Calculations with HSE06 in VASP 6.6.1 are used to find which of 10 crystals that contain germanium has a band gap of 3.9 eV to within 0.1 eV, treating one candidate at a time. The mean nearest-neighbour distance of each candidate is known from earlier calculations and is listed below.

\begin{tabular}{lrr}
\hline
candidate & structure & mean nearest-neighbour distance (Å) \\
\hline
HfGeN2O & Cc & 1.8180 \\
Cu2GeS3 & Cc & 2.2434 \\
GeSiO3 & cubic perovskite & 1.9322 \\
In2Ge2O7 & C2/m & 1.8111 \\
Ca6SiGeO2 & Fm-3m & 2.5535 \\
Ga4Ge2SeS & I-4 & 2.4458 \\
Ag2GeS3 & Cmc2\_1 & 2.3107 \\
MgCdGe & half-Heusler & 2.7879 \\
GeC & wurtzite & 1.9701 \\
Sr6GeO8 & Fm-3m & 2.2665 \\
\hline
\end{tabular}

Earlier results show a trend for crystals that contain germanium: those with a larger mean nearest-neighbour distance mostly have a smaller band gap. Candidates are chosen with this in mind.

The first calculation concerns Cu2GeS3. Its band gap comes out at 1.4 eV.

This is below the target, so a crystal with a smaller mean nearest-neighbour distance is taken next. The choice is In2Ge2O7, whose mean nearest-neighbour distance is 1.8111 Å, and it gives 3.9 eV.

This satisfies the tolerance, so the crystal is the one sought. The search required two runs in total.